We search 11 crystals that contain silver for a band gap of 2.625 eV, within 0.100 eV, and calculate the band gap for one candidate at a time with HSE06 in VASP 6.6.1. The calculations use crystal structures that we relax beforehand with PBEsol.

The table below lists the known mean atomic mass of each candidate.

```
candidate          mean atomic mass (u)
Ta2CuAgO6 (R32)                   62.93
K2InAgBr6 (Fm-3m)                 78.03
AgCl (wurtzite)                   71.66
CaAgSb (Pnma)                     89.90
CsK3Ag4O4 (Imm2)                  62.14
LiAgCl2 (R3m)                     46.43
CuAg2SbSe4 (Pmm2)                 89.62
CdAg2GeTe4 (Fmm2)                113.90
Ag2O (Pn-3m)                      77.25
CsAgO (I4/mmm)                    85.59
AgAuI2 (R3m)                     139.66
```

For crystals that contain silver, earlier results link a higher mean atomic mass to a smaller band gap in most cases, and this guides the choice.

Our first calculation treats CdAg2GeTe4 and gives a band gap of 0.521 eV. Because the result is too low, we move to a lower mean atomic mass and choose AgCl (71.66 u). Its result is 2.664 eV. The search stops here, after two runs, because this crystal meets the target closely enough.